We have 11 sheets that contain molybdenum and want one with an ionisation energy of 5.228 eV, give or take 0.030 eV. The ionisation energy is calculated with PBE+D3(BJ), using VASP, for one crystal at a time. The table below lists the mean nearest-neighbour distance of each candidate, taken from earlier calculations.

```
candidate,form,mean nearest-neighbour distance (Å)
WMo2S6,single layer,2.4028
WMo2Se6,single layer,2.5322
V2WMoO10,single layer,1.7283
WMoSe2S2,single layer,2.4475
MoTeS,single layer,2.5028
MoS2,5 layers,2.3995
WMo3S8,single layer,2.4026
WMoSe4,4 layers,2.5320
WMo2Se2S4,single layer,2.4286
MoSeS,single layer,2.4473
Mo2TeS3,2 layers,2.4505
```

For sheets that contain molybdenum, earlier results give a useful rule: the mean nearest-neighbour distance and the ionisation energy mostly move in opposite directions, so a larger mean nearest-neighbour distance points to a lower ionisation energy. We let this guide the search.

The search starts at WMo3S8, and the ionisation energy we obtain is 5.837 eV.

That is too high, so we turn to a crystal with a larger mean nearest-neighbour distance: WMo2Se6, with 2.5322 Å. It gives 5.208 eV.

This result agrees with 5.228 eV within the tolerance, and the search ends with this crystal after two runs.